This entry records a search for the strain along [001] under uniaxial stress at which Ta2O5 (C2/m) attains a volume per atom of 18.808 Å³ to within 0.010 Å³, using PET-OMat-S in UPET. For this question the available runs cover 0, +0.8, +1.6 and +2.4 % only.

Starting at +0.8 %, the calculation gives 18.727 Å³. The value so far is too low, and since stretching a crystal usually gives it more volume, the next setting to try is +1.6 %, which gives 18.814 Å³. This meets the target of 18.808 Å³ within the tolerance, and the search is complete. Between the runs, the value should pass through exactly 18.808 Å³ at about +1.545 %.